### Which of the films that contain gallium reaches the wanted surface energy

Out of 12 films that contain gallium, one with a surface energy of 0.962 J/m² is sought, within 0.060 J/m². Each candidate is calculated in turn with PBEsol in VASP 6.6.1. Known values of the mean nearest-neighbour distance, from earlier calculations, are listed for each candidate below.

```
candidate         crystal structure    film  mean nearest-neighbour distance (Å)
Ga4InSb4P(010)                   Cm   6.4 Å                                2.550
GaCo3(0001)                P6_3/mmc   8.1 Å                                2.435
GaP(001)                  rock salt  12.7 Å                                2.498
Ta4GaSe8(001)                 F-43m   5.2 Å                                2.517
AlGa5N6(10-10)                 P31m   9.5 Å                                1.884
Li2GaPTe(110)                P4/mmm  10.1 Å                                2.512
Al2Ga3Sb4As(010)                 Cm   6.4 Å                                2.575
AlGaAsN(11-20)                  R3m   5.4 Å                                2.007
Al2Ga2InP5(100)                Imm2   5.9 Å                                2.370
MgAlGaO4(11-20)                 R3m   6.3 Å                                1.855
Ga2InSb3(100)                  Imm2   4.4 Å                                2.642
Ga3Sb2As(100)                 I-4m2  10.6 Å                                2.544
```

For films that contain gallium, earlier results show that the surface energy is mostly lower where the mean nearest-neighbour distance is larger. This helps in choosing which candidate to try.

1. The search starts with Ta4GaSe8(001), which gives 0.465 J/m².
2. That is too low, so the next candidate has a smaller mean nearest-neighbour distance: Al2Ga2InP5(100), with 2.370 Å. It gives 0.929 J/m².

This is the crystal the search was aiming for.